Searching among crystals that contain niobium for a wanted formation energy

Our goal is a formation energy of -1.915 eV/atom, within 0.090 eV/atom, and the candidates are 8 crystals that contain niobium. Each is calculated separately with SevenNet-l3i5 using SevenNet 0.13.0. Earlier calculations give the mean nearest-neighbour distance of each candidate, and these values are listed in the table below.

\begin{tabular}{lr}
\hline
candidate & mean nearest-neighbour distance (Å) \\
\hline
BaSrHfNbO6 (F-43m) & 2.237 \\
TaNbAg2O6 (R-3) & 2.099 \\
Li4TaNb3Ge4O20 (Pm) & 1.818 \\
LaNbPb2O6 (P4/mmm) & 2.273 \\
Nb2WMo3 (Cmm2) & 2.750 \\
ScNbPb2O6 (Pmm2) & 2.059 \\
NbVCo3Cu3 (P-4m2) & 2.525 \\
HfNbPb2O6 (P4/mmm) & 2.231 \\
\hline
\end{tabular}

Since earlier results for crystals that contain niobium show that a larger mean nearest-neighbour distance mostly goes with a higher formation energy, the mean nearest-neighbour distance of each candidate serves as a guide in choosing which one to try.

1. Taking Nb2WMo3 first, we obtain -0.082 eV/atom.
2. Since the value lies above the target, we turn to a crystal with a smaller mean nearest-neighbour distance, namely LaNbPb2O6 with 2.273 Å, and obtain -1.900 eV/atom.

With that, the search is over, since this crystal matches the target within the tolerance after two runs.